# Which of the crystals of space group P2/m has the formation energy we want

Calculations with PET-OMAD-S in UPET, made one candidate at a time, are used to find which of 12 crystals of space group P2/m reaches a formation energy of -0.397 eV/atom, within 0.060 eV/atom. For every candidate, the mean atomic mass is known in advance:

| candidate | mean atomic mass (u) |
|---|---|
| Cu3PtSn4 | 107.57 |
| NbWMo2 | 117.16 |
| YSc2N3 | 36.81 |
| Li2YSbSe4 | 67.55 |
| Cd8Se5S3 | 86.89 |
| BaSrBrN | 79.72 |
| Y6ScAlN8 | 44.84 |
| Cd3TeSe2 | 103.80 |
| Pb3TeSe2 | 151.19 |
| Ge3TeSe2 | 83.91 |
| Sn3TeSe2 | 106.95 |
| TiMo2N3 | 46.96 |

Looking at earlier results for crystals of space group P2/m, a higher mean atomic mass generally comes with a higher formation energy. This trend, limited to crystals of space group P2/m, shapes the search.

We start with Y6ScAlN8, which gives -1.737 eV/atom. That is too low, so the next candidate should have a higher mean atomic mass: Cu3PtSn4, with 107.57 u. It gives -0.203 eV/atom. A linear estimate from the two latest results places the target at about 99.64 u in mean atomic mass. Cd3TeSe2, at 103.80 u, is the closest remaining candidate, giving -0.378 eV/atom. The search ends with Cd3TeSe2, which gives -0.378 eV/atom and so meets the target, after three runs.